We searched 8 crystals that contain bromine for one with a longitudinal speed of sound of 3.17 km/s, within 0.02 km/s, computing the longitudinal speed of sound of each candidate in turn with rev-vdW-DF2 in CP2K 2026.2.

The mean atomic mass, already known for every candidate, is listed below.

| candidate | structure | mean atomic mass (u) |
|---|---|---|
| CsSrBrCl2 | P4mm | 74.3 |
| K3BaSe2Br | P4/mmm | 70.4 |
| CsSrBr2Cl | Pm | 83.2 |
| CsCdBr3 | cubic perovskite | 97.0 |
| RbCdBr3 | cubic perovskite | 87.5 |
| CsRbPdIBr5 | Imm2 | 94.6 |
| CsRbCd2Br6 | Fm-3m | 92.3 |
| Rb2Ca2BrCl5 | Cmmm | 50.8 |

Among crystals that contain bromine, a higher mean atomic mass has mostly gone with a lower longitudinal speed of sound in earlier results, and this guides which candidate to try.

A first calculation for CsRbPdIBr5 yields a longitudinal speed of sound of 2.29 km/s. The result is under the target, so the next choice was CsSrBrCl2, with its lower mean atomic mass of 74.3 u. It gives 3.16 km/s. The target, 3.17 km/s, is thus matched within the tolerance, and the search ends with this crystal after two runs.